This entry tracks the search for the isotropic strain that brings the pressure of Ta2N (P-3m1) to 4.8 GPa, within 2.0 GPa, using r2SCAN+rVV10 calculations in the unnamed plane-wave code. The available runs cover -5.87, -0.96, +0.35, +0.9 and +4 %, and nothing in between or beyond.

The search begins at +0.9 %, with a result of -7.5 GPa.

So far the result is too low. We know that compressing the lattice raises the pressure, so the search moves to +0.35 %. That run gives -3.0 GPa.

Going by a straight line through the last two runs, the target should be at about -0.60 %. Running at the nearest setting, -0.96 %, gives 9.2 GPa.

Neither -0.96 % nor +0.35 % gives a result within the tolerance, although the target of 4.8 GPa lies between them and no setting sits in between. The best available is -0.96 %, which gives 9.2 GPa. Drawing a straight line between the two results, the target would be reached at roughly -0.49 %.